### Screening crystals that contain potassium for a target formation energy

This search goes through 16 crystals that contain potassium to find one with a formation energy of -1.0297 eV/atom within 0.1000 eV/atom. The calculations use PBEsol in GPAW, one crystal at a time. Previous calculations have established the volume per atom of each candidate. These values are collected here.

```
candidate           volume per atom (Å³)
RbKAl2F8 (Cmmm)                    13.54
K2Na2HCl3 (I4/mmm)                 25.04
Rb2KAsF6 (Fm-3m)                   18.65
K3Li3AsP (R3m)                     26.86
KVAg2F6 (Fm-3m)                    16.00
KYHf2Te6 (Amm2)                    34.95
KAgB2H8 (P3m1)                     12.69
CsK3Se6 (Cm)                       30.75
KBa3 (P6_3/mmc)                    61.70
KYSn2O6 (I-42m)                    12.69
KNa2Bi (Heusler)                   30.04
K5LiSe3 (P-62m)                    34.39
KNb2BiO6 (I-42m)                   12.74
KBa2Nb3O9 (P-3m1)                  13.22
K2OsBr3Cl3 (Fmm2)                  27.36
K4ZnAs2 (C222_1)                   32.61
```

The choice of candidates is guided by earlier results for crystals that contain potassium, in which a larger volume per atom mostly came with a higher formation energy. For RbKAl2F8, the first crystal calculated, the result is -3.3352 eV/atom. The result lies below the target. We therefore move to a larger volume per atom and calculate KYHf2Te6 (34.95 Å³), which yields -0.7251 eV/atom. A straight line through the last two results places the target at a volume per atom of about 32.45 Å³. The closest remaining candidate is K4ZnAs2 (32.61 Å³), which gives -0.4081 eV/atom. For K4ZnAs2 the value moved the wrong way, which shows that the volume per atom is not the only factor. The search continues from here. Since the value is too high, the next candidate is K2Na2HCl3, with a smaller volume per atom of 25.04 Å³. Its result is -1.4375 eV/atom. Following a straight line through the last two results, the target should lie near a volume per atom of 28.04 Å³. The closest remaining candidate, K2OsBr3Cl3 at 27.36 Å³, gives -1.1241 eV/atom. This crystal therefore meets the requirement, which completes the search.